Search over share of N replaced by C for a target lattice parameter a of TaWN2 (Pmc2_1)

The aim is to find the share of N replaced by C at which TaWN2 (Pmc2_1) has a lattice parameter a of 2.8737 Å, within 0.0005 Å. Each run is a MACE-MPA-0 calculation in MACE. Calculations are limited to 0, 6.25, 12.5 and 25 %.

The search begins at 6.25 %, which gives 2.8694 Å. This is under the target. A second point is needed to see which way to move, so the next run is at 25 %: 2.8633 Å.

Wrong direction. The next run, at 0 %, lies on the opposite side and yields 2.8737 Å. This matches the target within tolerance. Three runs in total.